The question here is at which pressure the minimum direct gap of BaO (rock salt) reaches 2.93 eV, within 0.01 eV. Calculations with G0W0@PBEsol in VASP are used to answer it. These calculations start from structures previously relaxed with PBEsol. Calculations are available only at the following settings: 0, 1.5, 3 and 6 GPa.

Starting at 0 GPa, the result is 3.22 eV.

Starting at the limit of the range, the first run gave too high a value. The remaining settings all lie on one side of it. Of these, 1.5 GPa comes next. Its run gives 3.15 eV.

Drawing a straight line through the two most recent results, the target lies at roughly 6.2 GPa. At the nearest setting, 6 GPa, the result is 2.93 eV.

This is close enough to 2.93 eV to end the search, which took three runs in total.